The question here concerns ScInN2 (I4_1/amd): for what pressure is its density equal to 6.65 g/cm³, within 0.03 g/cm³? I address it with SevenNet-0+D3(BJ), as implemented in SevenNet. Calculations are available only at the following settings: 0, 5, 10 and 15 GPa.

A first calculation at 0 GPa yields 6.50 g/cm³. The value so far is too low. Since pressure raises the density, I move to 10 GPa, which gives 6.84 g/cm³. A linear estimate from the last two results places the target near 4.4 GPa. I therefore ran at 5 GPa, the closest setting available, which gives 6.67 g/cm³. With this result inside the tolerance, no further runs are needed. The search took three runs.